For K (bcc), we look for the biaxial strain in the (110) plane that gives a mean nearest-neighbour distance of 4.481 Å within 0.005 Å. Each run is a calculation with PBEsol in the unnamed plane-wave code. The setup permits calculations at -2.4, -1.6, -0.8 and 0 %, and no other values can be chosen.

At 0 %, the calculation yields 4.518 Å. The value obtained so far is too high. Since stretching a crystal usually moves its atoms apart, the next run uses −1.6 %, which gives 4.446 Å. A linear estimate from the last two runs places the target near −0.82 %. We therefore run at −0.8 %, the closest setting available, and obtain 4.482 Å. The result falls within the tolerance, and the search stops after three runs.